### Finding the strain along the line at right angles to a shortest lattice vector under uniaxial stress that gives HfTiTe2Se2 (single layer) the wanted mean nearest-neighbour distance

We looked for the strain along the line at right angles to a shortest lattice vector under uniaxial stress at which the mean nearest-neighbour distance of HfTiTe2Se2 (single layer) comes to 2.682 Å, give or take 0.001 Å. All runs were done with PBE in GPAW 26.7.0. Keep in mind that results exist only at -1.2, 0, +1.2 and +2.4 %.

We start at 0 %, which gives 2.678 Å.

So far the result is too low. We know that stretching a crystal usually moves its atoms apart, so the search moves to +1.2 %. That run gives 2.682 Å. This is close enough to the target of 2.682 Å, and the search ends after two runs.